The question in this part is which of 13 crystals of two elements has a Debye temperature of 349.07 K, within 20.00 K, where the Debye temperature is calculated for one candidate at a time with PET-OMAD-S in UPET.

The following table gives the mean atomic mass of each candidate, which was known before the search.

```
candidate            mean atomic mass (u)
Si5C (P3m1)                            25
Mg7Zn (P-6m2)                          29
PtGe2 (fluorite)                      113
TaRu3 (Cu3Au type)                    121
PtTe2 (CdI2 type)                     150
Si7Sn (P3m1)                           39
CaSi (Cmcm)                            34
Ag2Sb (R-3m)                          112
CaF2 (fluorite)                        26
LaPt2 (cubic Laves)                   176
Al3Ni2 (P-3m1)                         40
LiPd (CsCl type)                       57
MgZn2 (cubic Laves)                    52
```

For crystals of two elements, earlier results indicate that a higher mean atomic mass usually goes together with a lower Debye temperature. This helped in deciding which candidate to try. I started with LaPt2, and its Debye temperature comes out as 239.85 K. This is too low, so the next candidate should have a lower mean atomic mass: PtTe2, with a mean atomic mass of 150 u, which gives 175.56 K. Against the rule of thumb, PtTe2 moved the result further from the target, which shows that the mean atomic mass alone does not decide the outcome, and the search goes on. Because the last result is too low, Ag2Sb was taken next, as its mean atomic mass of 112 u is lower, and the calculation gives 187.33 K. Since the result is too low, I chose a crystal with a lower mean atomic mass next, namely LiPd (57 u), and it gives 307.91 K. A straight line through the last two results puts the target at a mean atomic mass of about 38 u. Of the remaining candidates, Si7Sn comes closest with 39 u, and it gives 433.45 K. According to a straight line through the last two results, a mean atomic mass of about 51 u should meet the target. The closest of the remaining crystals is MgZn2, with 52 u, which gives 335.10 K. That is within the tolerance, which identifies this crystal as the one being searched for.